**Pressure as a route to a target minimum direct gap in AlInCdTe4 (I-4)**

The aim is to find the pressure at which AlInCdTe4 (I-4) has a minimum direct gap of 1.781 eV, within 0.020 eV. Each run is an HSE06@PBE calculation in GPAW. Relaxation of the structures was done earlier, using PBEsol. The search is limited to the settings 0, 1, 2 and 3 GPa, since runs are possible there and nowhere else.

Starting at 0 GPa, the calculation gives 1.888 eV. An end setting was tried first, and the value it gave lies above the target. The remaining candidates are therefore all on one side. 2 GPa is next and yields 1.732 eV. Drawing a straight line through the last two results puts the target near 1.4 GPa. The next run is at 1 GPa, the nearest setting available, and gives 1.812 eV. Among the available settings, none hits the target. The results for 1 GPa and 2 GPa bracket 1.781 eV, and these two settings are neighbours. The better of them is 1 GPa, with 1.812 eV. By linear interpolation, the target would be reached at roughly 1.4 GPa.